At which shear strain between [1-100] and [11-20] does the band gap of BN (wurtzite) come to 4.89 eV, within 0.01 eV? This is determined with WC in Elk. All calculations were performed on structures relaxed with r2SCAN. No settings other than 0, +1.12, +2.25 and +3.38 % were considered in the runs.

The first calculation, at 0 %, results in 5.03 eV. A value that is too high was obtained in the first run, which used the extreme setting. Only one side is therefore left, and +2.25 % is run next, giving 4.94 eV. A straight line through the last two runs reaches the target at about +3.5 %. The nearest available setting, +3.38 %, gives 4.90 eV. With this, the tolerance is satisfied. In total, three runs were made.